## Finding the pressure that gives SrRuO3 (cubic perovskite) a target lattice parameter a

This entry searches for the pressure at which SrRuO3 (cubic perovskite) has a lattice parameter a of 3.924 Å, within 0.004 Å. All runs use PBE in Quantum ESPRESSO 7.5. Runs are available only at 0, 3, 6 and 12 GPa.

Starting at 12 GPa gives 3.886 Å. The value is too low, and pressure usually shortens the lattice parameters. So 6 GPa comes next. It gives 3.926 Å. This meets the target of 3.924 Å. No further runs.